# Locating a desired value of effective electron mass among crystals that contain zinc

Which of 14 crystals that contain zinc comes to an effective electron mass of 0.14 mₑ, within 0.01 mₑ, was determined through successive GLLB-SC calculations in GPAW 26.7.0, one candidate per run. The underlying structures are those obtained from an earlier relaxation with PBEsol.

The minimum direct gap of each candidate is known from earlier calculations and is listed in the following table.

| candidate | structure | minimum direct gap (eV) |
|---|---|---|
| ZnS | zinc blende | 3.75 |
| CdZnS2 | P6_3mc | 2.68 |
| ZnSe | P6_3mc | 2.39 |
| Zn2BeSeS2 | Imm2 | 4.26 |
| ZnTl2GeSe4 | I-42m | 1.08 |
| Zn2Cd4SeS5 | P3m1 | 1.76 |
| ZnSiN2 | Pna2_1 | 5.43 |
| ZnHgS2 | P-4m2 | 1.47 |
| ZnSiO3 | C2/m | 5.24 |
| ZnSe | zinc blende | 2.36 |
| ZrZnAl2N4 | Pm | 4.18 |
| ZnCdSeS | Pmm2 | 2.05 |
| MgZn5Se6 | P3m1 | 2.54 |
| Zn3Sb2S2Cl8 | C2/m | 4.63 |

Among crystals that contain zinc, a larger minimum direct gap has in earlier results mostly gone with a larger effective electron mass, which served as a guide in choosing the next candidate.

The initial candidate, ZnS, has a calculated effective electron mass of 0.20 mₑ. The value being too high, the search turns to CdZnS2, which has a smaller minimum direct gap (2.68 eV). Its calculated value is 0.18 mₑ. Too high a value calls for a smaller minimum direct gap, so ZnSe (P6_3mc), with 2.39 eV, follows and gives 0.12 mₑ. Drawing a straight line through the last two points suggests a minimum direct gap of roughly 2.49 eV, and MgZn5Se6, at 2.54 eV, is the closest candidate left. Its value is 0.13 mₑ. Its result meets the target of 0.14 mₑ within the tolerance, which identifies it as the crystal sought.